The question considered here is which pressure brings the lattice parameter c of H3C3S (P2_1/c) to 12.41 Å, to within 0.02 Å. It is answered by calculations in the unnamed plane-wave code with r2SCAN+D3(BJ). Runs were possible at 0, 2, 4, 6 and 8 GPa only, and the discussion below is confined to these settings.

As a starting point, the calculation at 0 GPa gives 12.79 Å.

At 2 GPa, the calculation gives 12.63 Å. This setting was selected because the preceding value was too high and because pressure usually shortens the lattice parameters.

From the last two runs, a linear estimate gives about 4.8 GPa. Of the available settings, 4 GPa lies closest, and it yields 12.53 Å.

The straight line defined by the last two results crosses the target at roughly 6.4 GPa. The run at 6 GPa, the nearest setting, gives 12.46 Å.

A straight line through the last two results reaches the target at about 7.4 GPa. The nearest available setting is 8 GPa, which gives 12.40 Å.

This is sufficiently close to the target value of 12.41 Å, and the search ends here.